The question taken up next concerns Sr2HfO4 (I4/mmm): which biaxial strain in the (100) plane gives it a strain normal to the plane of 0.357 %, to within 0.070 %? It is settled by calculations with PBE in VASP. Calculations are available at -1.6, -0.8, +0.8 and +1.6 % and at no other settings.

The search opens with a run at +1.6 %, which gives -0.670 %. It is known that a crystal that is stretched in a plane usually gets thinner across it. Given a value that is too low, the search turns to +0.8 %, where the result is -0.347 %. A straight line through the last two runs reaches the target at about -0.94 %. The nearest available setting is -0.8 %, which gives 0.370 %. Since this falls within the tolerance, the search is complete.